This section looks for an elastic constant C33 of 698 GPa, to within 10 GPa, among 10 crystals that contain tungsten. The elastic constant C33 of each candidate is computed separately with MACE-MPA-0 in MACE 0.3.16.

The formation energy of each candidate, known from earlier calculations, is listed below.

```
candidate  structure  formation energy (eV/atom)
WMoSi4        P4/nmm                      −0.438
NiW           P4/mmm                       0.058
NbCo6W         P-6m2                      −0.103
Rh6WMo         P-6m2                      −0.254
Nb4WC2N3       P-6m2                      −0.680
TaCrWN3         P3m1                      −0.548
NbWSi4        P4/mmm                      −0.421
TiTaCo9W        P4mm                      −0.195
CoNiW8Si2       P422                      −0.097
HfWC2         P4/mmm                      −0.416
```

Earlier results for crystals that contain tungsten show that those with a higher formation energy mostly have a lower elastic constant C33. This trend guides the choice of candidates.

1. The first candidate is WMoSi4, with an elastic constant C33 of 567 GPa.
2. This lies below the target. With its lower formation energy of −0.680 eV/atom, Nb4WC2N3 is calculated next and gives 696 GPa.

This crystal meets the target of 698 GPa within the tolerance, and the search stops.